Choice of biaxial strain in its plane for a set band gap of WMoSe4 (single layer)

Which biaxial strain in its plane gives WMoSe4 (single layer) a band gap of 1.28 eV? The tolerance is 0.01 eV. Runs with WC in GPAW 26.7.0 settle this. Only the settings 0, +1, +2 and +3 % are available for runs.

A first calculation at 0 % yields 1.54 eV. The opening run used the extreme setting at one end. Its value lay above the target. The remaining candidates all lie on one side of it. Of these, +1 % comes next. It yields 1.46 eV.

Drawing a straight line through the last two results gives about +3.2 %. The closest setting available is +3 %. It yields 1.28 eV. This lies within the tolerance, and the search ends.